# Screening crystals that contain tellurium by effective electron mass

Among 17 crystals that contain tellurium, which one reaches an effective electron mass of 0.524 mₑ, within 0.030 mₑ? Calculations with PBEsol in the unnamed code go through them one at a time. Here is the minimum direct gap for each candidate, taken from earlier calculations.

```
candidate,minimum direct gap (eV)
Mg2BeCd2Te5 (R3m),1.42
Zn6Te3SeS2 (P31m),0.32
Zn5TeSe2S2 (Imm2),1.08
RuTeSe (Pmn2_1),1.12
Zn2TeSe (R3m),0.51
Al2CuAsTe2 (I-4m2),0.83
Na2BiSbTe4 (C2/m),1.15
TeSO6 (R-3),1.50
Mg2Cd2Te3Se (C2),1.37
Mg3TeSeS (P3m1),1.32
Ga2Cu2Te3S (C2),0.41
MgTeH2O5 (C2/c),2.46
ScCuTe2 (I-42d),1.10
Mg2TeSe (R3m),1.67
Zn5CdTe6 (P31m),1.11
Mg2ZnCd2Te5 (R3m),1.04
LiAgB2Te4 (I-4),1.36
```

Earlier results for crystals that contain tellurium show that those with a larger minimum direct gap mostly have a larger effective electron mass, which helps guide the choice.

First up is Ga2Cu2Te3S, which gives 0.059 mₑ.

The result is below the target. Moving to a larger minimum direct gap, we try Mg2ZnCd2Te5 (1.04 eV), which gives 0.101 mₑ.

Below target. Next is Mg2TeSe, chosen for its larger minimum direct gap (1.67 eV), and it gives 0.186 mₑ.

Since the value falls short, we turn to MgTeH2O5, with a larger minimum direct gap of 2.46 eV. The result is 0.512 mₑ.

That is a match, which ends the search after four runs.